# Locating the strain along [010] under uniaxial stress at which Ta3CN2 (Amm2) reaches a target density

Calculations with PBEsol in Quantum ESPRESSO determine the strain along [010] under uniaxial stress at which Ta3CN2 (Amm2) has a density of 13.93 g/cm³, to within 0.01 g/cm³. Runs are available only at 0, +0.75, +1.5 and +2.25 %.

At 0 % the result is 14.08 g/cm³. Stretching a crystal usually lowers its density. With the value too high, the next run uses +0.75 % and gives 14.03 g/cm³. By a linear estimate the target lies at about +2.25 %. The next run is at the nearest available setting, +2.25 %: 13.93 g/cm³. The target was 13.93 g/cm³. This result is within tolerance, and the search stops here.